### Biaxial strain in the (001) plane needed for a given volume per atom in SiGe (Imm2)

The question here is at which biaxial strain in the (001) plane the volume per atom of SiGe (Imm2) reaches 23.31 Å³, within 0.03 Å³. It is answered with PBE calculations in VASP. For this question the available runs cover -1.5, -1, -0.5 and 0 % only.

The first run, at -1.5 %, gives 22.94 Å³.

So far the result is too low. It is known that stretching a crystal usually gives it more volume, so -0.5 % is the natural next step, and it gives 23.25 Å³.

That moved toward the target without reaching it. Going further, to 0 %, gives 23.41 Å³.

Although -0.5 % and 0 % are adjacent settings whose results enclose the target of 23.31 Å³, neither falls within the tolerance, so the search finds no match. Of the two, -0.5 % comes closest at 23.25 Å³. A linear interpolation between them suggests the target would be reached near -0.31 %.